Screening crystals that contain magnesium by band gap

One of 12 crystals that contain magnesium is to be found whose band gap is 1.98 eV, to within 0.09 eV. LDA calculations in GPAW treat one candidate at a time. Before these calculations, each structure was relaxed with PBE.

For all candidates, the mean atomic mass is already available:

```
candidate	mean atomic mass (u)
KMgAs (P4/nmm)	46.11
MgTe (P6_3mc)	75.95
MgCu3S4 (P4mm)	42.90
Mg2AlGaIn2O8 (Pm)	35.92
Mg2HfSiO6 (R3)	35.12
MgSn5O6 (P3m1)	59.49
Mg8SeS7 (P3m1)	31.11
MgGeP2 (I-42d)	39.72
MgZnO2 (C2/m)	30.42
MgHg7O8 (P3m1)	97.28
MgZnO2 (R3m)	30.42
MgCd2Se2S (I-4m2)	73.19
```

Since earlier results for crystals that contain magnesium mostly pair a higher mean atomic mass with a smaller band gap, the search is guided by the mean atomic mass.

1. The first candidate is MgHg7O8. Its band gap comes out as 0.00 eV.
2. Since the value is too low, the next candidate has a lower mean atomic mass: MgSn5O6, with 59.49 u. Result: 0.83 eV.
3. The result is below the target. A lower mean atomic mass is needed, so MgGeP2 (39.72 u) comes next and gives 1.40 eV.
4. Too low, so next a crystal with a lower mean atomic mass: MgZnO2 (C2/m), at 30.42 u. It gives 1.99 eV.

That is the crystal we were looking for, found after four runs.